## Search over biaxial strain in its plane for a prescribed electron affinity of ZrHfSe2S2 (single layer)

This search determines the biaxial strain in its plane that brings the electron affinity of ZrHfSe2S2 (single layer) to 5.210 eV, within 0.007 eV. Calculations use PBEsol and are performed in VASP 6.6.1. Runs are available only at the following settings: -2, -1, 0, +1 and +2 %.

The first run is made at 0 % and gives 5.223 eV. Since the value exceeds the target and a single point gives no slope, a run at +1 % follows. Result: 5.189 eV. The search ends without a setting that satisfies the tolerance. Adjacent settings 0 % and +1 % bracket the target of 5.210 eV, but both miss it by more than the tolerance. 0 % comes closest, with 5.223 eV. By linear interpolation, the target would be reached at about +0.4 %.